Among 13 films that contain silicon, a crystal with an ionisation energy of 7.2 eV within 0.1 eV is sought. The candidates are calculated one after another with LDA in the unnamed code.

The band gap of each candidate, known from earlier calculations, is listed in the following table.

```
candidate           crystal structure             film  band gap (eV)
SiO2(101)                      rutile            9.0 Å           3.09
Si2Ge3C(100)                     Imm2            3.6 Å           0.81
Si3GeSnC3(11-20)                 P3m1            6.7 Å           0.38
Si3Ge3Sn2C2(11-20)                R3m            3.7 Å           0.21
Mg4SiGe(101)                   P4/mmm            7.2 Å           0.59
SiGe(110)                 zinc blende  7.9 Å, H-capped           1.12
In2SiS(11-20)                     R3m            4.3 Å           1.33
SiGe3(11-20)                      R3m  7.9 Å, H-capped           1.09
SiS2(110)                       I-42d           13.3 Å           2.24
ZrSi3O8(100)                     Cmmm            8.9 Å           1.95
Li2SiO3(110)                   Cmc2_1            9.2 Å           4.41
MgSiO3(11-20)                     R-3            4.7 Å           3.85
Si2Ge3Sn(11-20)                  P3m1  8.0 Å, H-capped           1.09
```

Among films that contain silicon, a larger band gap has been found in earlier results to go mostly with a higher ionisation energy, and the selection was guided accordingly. For ZrSi3O8(100), the first crystal calculated, the ionisation energy comes out as 7.0 eV. The value is too low, and SiS2(110), having a larger band gap of 2.24 eV, is therefore examined. It gives 6.8 eV. The result for SiS2(110) moved away from the target, contrary to the rule of thumb, so the band gap alone does not decide the outcome. The search is nevertheless continued. To raise the result, a crystal with a larger band gap is selected: SiO2(101) (3.09 eV). Its calculation yields 7.3 eV. The target of 7.2 eV is reached within the tolerance, and the search was completed after three runs with this crystal.